The task is to find which of 11 crystals of two elements has a band gap of 4.90 eV, within 0.20 eV. The band gap is calculated for one candidate at a time with PBE0 in the unnamed code. For all candidates the mean atomic mass is available in advance:

| candidate | mean atomic mass (u) |
|---|---|
| GaN (zinc blende) | 41.87 |
| CaF2 (fluorite) | 26.02 |
| ZnF2 (rutile) | 34.46 |
| Gd2O3 (P-3m1) | 72.50 |
| CaSe (zinc blende) | 59.52 |
| Li2O (antifluorite) | 9.96 |
| Al2O3 (R3m) | 20.39 |
| KBr (rock salt) | 59.50 |
| InN (wurtzite) | 64.41 |
| CuI (wurtzite) | 95.22 |
| KI (CsCl type) | 83.00 |

Among crystals of two elements, a higher mean atomic mass has mostly been found together with a smaller band gap in earlier results. This trend is used to select candidates. First run: CaF2, with a band gap of 10.13 eV. Since the value is above the target, CuI is chosen next for its higher mean atomic mass of 95.22 u. It yields 3.28 eV. A straight line through the last two results puts the target at a mean atomic mass of about 78.85 u. Of the remaining candidates, KI comes nearest (83.00 u), and it gives 4.99 eV. This is the required crystal. The search is complete after three runs.